Searching among crystals of three elements for a chosen mean nearest-neighbour distance

The search covers 9 crystals of three elements, with the goal of a mean nearest-neighbour distance of 2.471 Å within 0.020 Å. One candidate at a time is calculated with PBE+D3(BJ), run in VASP. The mean atomic mass of each candidate is known beforehand and appears in the table below.

```
candidate,structure,mean atomic mass (u)
Zr2SeS3,P-6m2,59.60
AlB5As6,Amm2,44.21
Mo2PTe2,R-3m,95.61
Mg2PTe2,P6_3/mmc,66.96
Mg2Br3Cl,Cm,53.96
Ta2Mo2O11,R-3m,48.65
NbSbS4,Cm,57.15
SnSO,P4/nmm,55.59
W2SeS3,P3m1,90.47
```

Among crystals of three elements, a higher mean atomic mass has mostly gone together with a larger mean nearest-neighbour distance in earlier results, and the search uses this as a guide.

The search starts with AlB5As6. Its calculated mean nearest-neighbour distance is 1.983 Å. As the result falls short of the target, we turn to a crystal with a higher mean atomic mass, namely Mg2PTe2 (66.96 u), which yields 2.767 Å. Joining the last two results with a straight line points to a mean atomic mass of about 58.37 u. Among those still untried, NbSbS4 (57.15 u) is nearest, and its result is 2.481 Å. This is the crystal the search was looking for, so no further candidates need to be checked.